The mean nearest-neighbour distance of Al2Co (I4/mmm) is to be brought to 2.4788 Å, within 0.0010 Å, by choice of the thickness of a film with (001) faces. Runs at several settings are calculated with PBEsol in VASP. Runs can be performed at the following settings only: 4.1, 8.3, 12.4 and 16.6 Å.

The search is started at 4.1 Å, where 2.4937 Å results.

Too high a value was returned by the first run, made at an extreme setting. This left settings on a single side, of which 8.3 Å was taken next. It gave 2.4783 Å.

The target of 2.4788 Å is reached within the tolerance. No further settings were tried.